Screening crystals that contain aluminium for a wanted minimum direct gap

Search over 15 crystals that contain aluminium for a minimum direct gap of 3.8 eV within 0.1 eV. Method: PBEsol in FLEUR, one candidate per run. The geometries come from an earlier relaxation with PBE. The mean atomic mass, already known, is listed for each candidate:

| candidate | structure | mean atomic mass (u) |
|---|---|---|
| Sc3Al3Ga2N8 | P3m1 | 29 |
| Al4P3N | P-43m | 27 |
| Al2InP3 | P3m1 | 44 |
| AlGa2InO6 | R3 | 38 |
| Al3InO6 | R3 | 29 |
| YAlO3 | R32 | 33 |
| Al4As3P | P3m1 | 45 |
| YAlO3 | P6_3/mmc | 33 |
| LaAlO3 | cubic perovskite | 43 |
| TaAlO4 | P-4m2 | 45 |
| LiAlO2 | P6_3/mmc | 16 |
| ScAlO3 | R32 | 24 |
| YScAl2N4 | Pm | 30 |
| ScAlSb2 | R3m | 79 |
| AlIn3O6 | Cm | 47 |

For crystals that contain aluminium, earlier results link a higher mean atomic mass mostly to a smaller minimum direct gap. The next candidate is picked accordingly.

1. The first run, for YScAl2N4, gives 2.6 eV.
2. Below the target, so a lower mean atomic mass is needed: LiAlO2, at 16 u, gives 3.8 eV.

So this crystal is the one sought.